Finding the biaxial strain in the (001) plane that gives LaTaO4 (Cmc2_1) a chosen mean nearest-neighbour distance

The task is to find the biaxial strain in the (001) plane at which LaTaO4 (Cmc2_1) has a mean nearest-neighbour distance of 2.019 Å, to within 0.001 Å. The calculations use PET-MAD-S 1.6+D3(BJ) in UPET. Only the following settings are available for runs: 0, +0.5, +1 and +1.5 %.

A first calculation at 0 % yields 2.016 Å.

The value so far is too low. Since stretching a crystal usually moves its atoms apart, the next setting should be +1 %. The run at +1 % gives 2.022 Å.

Drawing a straight line through the last two results, we expect the target near +0.50 %. We run at +0.5 %, the closest setting available, and obtain 2.019 Å.

This result is close enough to the target of 2.019 Å, and we stop here after three runs.